### Picking one of the crystals of four elements by its transverse speed of sound

Which of these 9 crystals of four elements has a transverse speed of sound of 5.419 km/s, within 0.100 km/s? To find out, I calculate the transverse speed of sound for one candidate at a time with PBEsol in GPAW 26.7.0. The table below gives the known mean atomic mass of each candidate.

| candidate | structure | mean atomic mass (u) |
|---|---|---|
| MgZnTeSe | Pmm2 | 74.06 |
| Mg2AlAgSe4 | I-42m | 62.42 |
| Mg4ZnCdO6 | P2/m | 30.92 |
| Cd2HgTe2S | Imm2 | 118.78 |
| Li4AlGa3C4 | P-43m | 26.00 |
| CsKCdSe2 | P-4m2 | 88.47 |
| YV2InO8 | I-4 | 36.13 |
| CoWSi2Ge2 | P4/mmm | 74.03 |
| GePbB2O6 | R-3 | 39.74 |

Earlier results for crystals of four elements show that those with a higher mean atomic mass mostly have a lower transverse speed of sound, so I used that to guide the choice.

The first calculation, for Mg4ZnCdO6, gave 4.114 km/s. That is too low, so the next candidate has a lower mean atomic mass: Li4AlGa3C4, with 26.00 u. It gave 5.446 km/s. Since that is close enough to 5.419 km/s, this crystal is the one the search was meant to find, and the search ends after two runs.